Finding a target formation energy among crystals of space group P-1 that contain sulfur

This search goes through 15 crystals of space group P-1 that contain sulfur to find a formation energy of -0.341 eV/atom, within 0.050 eV/atom. We calculate the formation energy with PBEsol in GPAW 26.7.0 for one crystal at a time.

The table below lists the mean atomic mass of each candidate, which is already known:

```
candidate     mean atomic mass (u)
Sb4S5O5                       52.0
Na3Y3Se2S4                    51.8
Ta4S5O5                       68.9
Pd3PtSe4S4                    79.9
Pt4Se3S                      131.2
PdPtSe2S2                     87.3
Pb8Te6SeS                    158.4
KMoS2                         49.8
ZnCuH4S2O10                   19.8
TaVS5                         56.0
Nb4S5O5                       43.7
Li4Sc2BiSbS8                  44.1
Ta2NbWS8                      74.6
ZnH2SO5                       19.9
Fe2SbAsS2                     62.1
```

The choice follows a trend from earlier results for crystals of space group P-1 that contain sulfur: those with a higher mean atomic mass mostly have a higher formation energy.

1. The search starts with Na3Y3Se2S4, whose formation energy comes out as -1.845 eV/atom.
2. Since the value is too low, we choose Pt4Se3S, with a higher mean atomic mass of 131.2 u. The calculation gives -0.316 eV/atom.

This crystal is therefore the one the search looks for.